At what share of Se replaced by S does the volume per atom of Cd4TeSe3 (Cm) reach 28.09 Å³, to within 0.10 Å³? This is answered with a series of LDA calculations in CP2K 2026.2. Only the settings 0, 33.3, 66.7 and 100 % are available for runs in this workflow.

The search begins with a run at 66.7 %. The result is 27.29 Å³.

The result falls short of the target. To establish the direction, a further run is made at 0 %, returning 28.98 Å³.

Drawing a straight line through the two most recent points suggests about 35 %. The closest setting that can be used is 33.3 %, yielding 28.14 Å³.

As this falls within the tolerance, the search is complete after three runs.